Screening of crystals of space group P6_3/mmc that contain germanium for a target density of states near the Fermi level

To identify a crystal with a density of states near the Fermi level of 0.74 states/eV per atom (tolerance 0.02 states/eV per atom) among 11 crystals of space group P6_3/mmc that contain germanium, candidates were calculated sequentially with r2SCAN in VASP.

Values of volume per atom for each candidate, from earlier calculations, are listed below.

| candidate | volume per atom (Å³) |
|---|---|
| NiSiGe | 13.913 |
| Nb2GeC | 14.348 |
| V3Ge | 13.542 |
| Co2Ge | 11.183 |
| Ni2Ge | 11.514 |
| Pt2Ge | 15.709 |
| YCdGe | 22.212 |
| Pd2Ge | 14.958 |
| Nb2GeAs | 18.088 |
| V2GeC | 11.750 |
| Cr3Ge | 12.026 |

Earlier results show that densities of states near the Fermi level of crystals of space group P6_3/mmc that contain germanium mostly fall as their volumes per atom rise. The choice of candidates follows this.

1. The search starts with Nb2GeC, which gives 0.33 states/eV per atom.
2. Since the value is below the target, Co2Ge is chosen next for its smaller volume per atom of 11.183 Å³. It yields 0.89 states/eV per atom.
3. From a straight line through the two most recent results, the target lies at a volume per atom of about 12.031 Å³. The next run is therefore Cr3Ge (volume per atom 12.026 Å³), giving 0.75 states/eV per atom.

This meets the target of 0.74 states/eV per atom, so the search ends with this crystal after three runs.